Problem: which of 12 crystals of two elements has a density of 12.48 g/cm³ within 0.50 g/cm³? The density is calculated one candidate at a time with PBEsol in GPAW 26.7.0. For every candidate the mean atomic mass is available in advance:

| candidate | structure | mean atomic mass (u) |
|---|---|---|
| V3Pt | Pm-3n | 86.98 |
| InCu | P3m1 | 89.18 |
| FeCo | CsCl type | 57.39 |
| Ti3Sb | Pm-3n | 66.34 |
| Al2Ni | P-3m1 | 37.55 |
| PtIr | Pmmn | 193.65 |
| CaMg2 | I4/mmm | 29.56 |
| Li3Ga | Fm-3m | 22.64 |
| AlW3 | Fm-3m | 144.63 |
| Sn3N4 | P6_3/m | 58.88 |
| HfC | WC type | 95.25 |
| Sc4Te | P-42_1c | 61.48 |

Earlier results for crystals of two elements show that those with a higher mean atomic mass mostly have a higher density. This guides the choice of the next candidate.

Sc4Te is calculated first. Its density is 4.28 g/cm³.

Since the value lies below the target, AlW3 is chosen for its higher mean atomic mass of 144.63 u. It yields 15.63 g/cm³.

Since the value lies above the target, HfC is chosen for its lower mean atomic mass of 95.25 u. It yields 12.27 g/cm³.

With this result the crystal matches the target of 12.48 g/cm³ within the tolerance, and the search stops.